Target: a band gap of 0.46 eV for Cd5Te4Se (I-4), within 0.01 eV. Variable: strain along [110] under uniaxial stress. Method: LDA in VASP. The crystal structures were relaxed beforehand with a different method, PBEsol. Only the following settings are available: 0, +1.5, +3 and +4.5 %.

The first run is at 0 %. It gives 0.50 eV. A value that is too high at an end setting leaves one direction open. The search takes that direction. +1.5 % gives 0.46 eV. The target was 0.46 eV. This result is within the tolerance, so the search ends.